Out of 9 crystals that contain potassium, we want the one with an elastic constant C12 of 11.3 GPa, within 2.0 GPa. Candidates are calculated in turn with PBEsol, using the unnamed plane-wave code. We already have the formation energy for all candidates from earlier calculations. Here they are.

\begin{tabular}{lr}
\hline
candidate & formation energy (eV/atom) \\
\hline
KLiMnCl6 (P312) & -1.3891 \\
KYF4 (R-3m) & -3.7149 \\
K2ZrSb2S6 (P-3) & -0.9975 \\
K5Ba2Sb3 (I4/mmm) & -0.5961 \\
K2TaBiO6 (Fm-3m) & -1.9384 \\
KCrS2 (R-3m) & -0.9628 \\
RbKNb2O6 (R3m) & -2.5657 \\
K3NaS2O8 (P-3m1) & -1.9483 \\
KNaGa2Te4 (I422) & -0.6117 \\
\hline
\end{tabular}

Among crystals that contain potassium, a higher formation energy has mostly gone with a lower elastic constant C12 in earlier results. That guides which candidate we try.

For K2TaBiO6, the first candidate, the elastic constant C12 is 54.0 GPa. Too high, which points to a higher formation energy. K5Ba2Sb3, at -0.5961 eV/atom, gives 11.0 GPa. The search stops with this crystal, since it is the one we were looking for.